### Determination of the strain along [001] under uniaxial stress yielding a specified density for WSi2 (I4/mmm)

A density of 9.93 g/cm³, within 0.01 g/cm³, was sought for WSi2 (I4/mmm) by varying the strain along [001] under uniaxial stress. All runs were performed with PBEsol in GPAW 26.7.0. Results can be obtained at -2, -1, 0, +1 and +2 %, and at no other settings.

The calculation at -1 %, the first of the series, gave 9.97 g/cm³.
Because stretching a crystal usually lowers its density, a value that is too high indicates on which side the next setting should lie. Accordingly, 0 % was tried, with a result of 9.90 g/cm³.
No setting was found to meet the target. Results for -1 % and 0 %, which are adjacent among the available settings, enclose 9.93 g/cm³, yet both lie outside the tolerance. Linear interpolation places the target near -0.4 %. The closest result, 9.90 g/cm³, was obtained for 0 %.